Which of 10 crystals that contain lithium has a band gap of 2.524 eV, within 0.100 eV? The band gap is calculated with LDA in VASP 6.6.1 for one candidate at a time.

Earlier calculations provide the mean nearest-neighbour distance for all candidates. These values are collected below.

| candidate | structure | mean nearest-neighbour distance (Å) |
|---|---|---|
| Li2TaVN4 | C2/m | 2.014 |
| Li4Si3GeO10 | P1 | 1.685 |
| Li5InTl | R3m | 2.741 |
| Li2Cl3 | R-3c | 2.363 |
| LiHfTiBiO6 | R3 | 1.994 |
| Na5LiS6 | Amm2 | 2.444 |
| LiGaInPt | F-43m | 2.716 |
| Li2InCl5 | I4/m | 2.353 |
| LiGaO2 | P6_3/mmc | 1.805 |
| Li3Zn2SbO6 | C2/m | 2.038 |

Among crystals that contain lithium, a larger mean nearest-neighbour distance mostly goes with a smaller value of band gap, according to earlier results. The search makes use of this.

Starting with Li4Si3GeO10, the band gap is found to be 4.590 eV.

This result is too high, so the next candidate has a larger mean nearest-neighbour distance: Li3Zn2SbO6, with 2.038 Å. It gives 2.729 eV.

To bring the value down, the next candidate is Li2InCl5, with a larger mean nearest-neighbour distance of 2.353 Å. Its result is 2.548 eV.

This crystal matches the target 2.524 eV, so the search stops here after three runs.